Target: a density of 5.68 g/cm³ (within 0.02 g/cm³) for Ta3NbO10 (Amm2). The pressure is varied and each setting is calculated with PBEsol in the unnamed code. The entries for this crystal cover 0, 1.5, 3 and 4.5 GPa and no other settings.

The search begins at 0 GPa with a result of 5.48 g/cm³.

The value so far is too low. Since pressure raises the density, the next run uses 3 GPa, which gives 5.69 g/cm³.

This satisfies the tolerance. No more settings are tried.

Interpolating between runs gives about 2.86 GPa for exactly 5.68 g/cm³.